We search for the pressure that brings the band gap of ZnF2 (rutile) to 3.588 eV ± 0.006 eV. All runs use PBEsol in FLEUR MaX-R8.1. The available settings are 0, 4, 8 and 16 GPa. No other settings can be run.

The first run, at 0 GPa, gives 3.467 eV. The starting setting was at the edge of the range, and its value is too low. So the search can only move one way. Next is 4 GPa, with a result of 3.487 eV.

That moved toward the target but fell short. At 8 GPa, further on, the result is 3.518 eV. A linear estimate from the last two runs puts the target near 17.0 GPa. We run at 16 GPa, the closest setting, and get 3.586 eV. This value is within the tolerance of the target. The search took four runs in total.